**The Debye temperature of crystals with the half-Heusler structure and a search for a target value**

We have 12 crystals with the half-Heusler structure to choose from. We want one with a Debye temperature of 397 K, give or take 10 K. Each candidate is calculated in turn with MACE-MPA-0 in MACE.

The table below lists the volume per atom for every candidate, taken from earlier calculations.

| candidate | volume per atom (Å³) |
|---|---|
| HfPtGe | 19.555 |
| NbCoGe | 15.751 |
| DyPtBi | 25.299 |
| LiInGe | 21.527 |
| TiNiSi | 14.442 |
| AlCoNi | 13.883 |
| VPtSi | 16.149 |
| GdNiBi | 23.280 |
| ErAlAu | 23.810 |
| ScNiSb | 19.004 |
| LiInSn | 25.849 |
| LiInSi | 20.385 |

Earlier results give us a rule of thumb for crystals with the half-Heusler structure. When the volume per atom is larger, the Debye temperature is mostly lower. This guides which candidate we try.

We start with TiNiSi. The result is 505 K.

That is too high. So next we pick a crystal with a larger volume per atom: ScNiSb, at 19.004 Å³. It gives 395 K.

It meets the target within the tolerance. We have found our crystal.